Pressure as a means of setting the volume per atom of Sr2RhO4 (I4/mmm)

The question addressed here is what pressure gives Sr2RhO4 (I4/mmm) a volume per atom of 12.849 Å³, allowing a deviation of 0.070 Å³. It is answered by calculations with PBEsol in VASP. The available settings are limited to 0, 5, 10 and 20 GPa.

A first calculation at 20 GPa gives a value of 12.027 Å³. The result up to this point is too low. Given that pressure lowers the volume per atom, the setting 5 GPa is taken next, and it gives 13.007 Å³. The target lies between the results at 5 GPa and 20 GPa, so the next run is at 10 GPa, which gives 12.634 Å³. The search ends without a setting that satisfies the tolerance. The target, 12.849 Å³, falls between the results for the adjacent settings 5 GPa and 10 GPa. Of these, 5 GPa comes closest, giving 13.007 Å³. Interpolating linearly, the target would be reached at approximately 7.1 GPa.